The aim was to find the strain along [0001] under uniaxial stress at which the mean nearest-neighbour distance of Sc5GaN6 (P-6m2) reached 2.1331 Å, within 0.0010 Å. This was answered with r2SCAN calculations in VASP 6.6.1. Only the settings -1.5, 0, +1.5 and +3 % were available for the runs.

At 0 %, the first run gave 2.1255 Å.

The result fell short of the target, but a single run gave no direction. A second run at +1.5 % gave 2.1176 Å.

From the last two runs, a linear estimate pointed to about −1.4 %. At −1.5 %, the nearest setting available, the result was 2.1329 Å.

This was close enough to 2.1331 Å, and the search was closed after three runs.